Screening crystals that contain tin by elastic constant C12

Target: elastic constant C12 of 96 GPa ± 3 GPa among 11 crystals that contain tin. Candidates are calculated one by one with PET-OMat-S+D3(BJ) in UPET.

Each candidate's mean nearest-neighbour distance is already known from earlier calculations, as listed below.

```
candidate,mean nearest-neighbour distance (Å)
HgSnS3 (R-3),2.506
CdSnS2 (R3m),2.550
ZrSn4S10 (P-3m1),2.577
Mg2SiSnN4 (I-4),1.884
ZrHfSnS6 (P3m1),2.558
Ge3Sn3N8 (P-6),1.908
SnPbCl6 (R3),2.522
Ge2Sn2SeS7 (P3m1),2.518
Sn4SeS7 (P3m1),2.597
VSnS4 (P3m1),2.469
MgSnN2 (R-3m),2.227
```

In earlier results for crystals that contain tin, mean nearest-neighbour distance and elastic constant C12 mostly move in opposite directions: a larger mean nearest-neighbour distance goes with a lower elastic constant C12. The next candidate is chosen on that basis. Run 1, ZrSn4S10: 36 GPa. The result is too low. Moving to a smaller mean nearest-neighbour distance, MgSnN2 at 2.227 Å gives 97 GPa. That is within the tolerance around the target of 96 GPa, so this crystal is the answer. The search took two runs.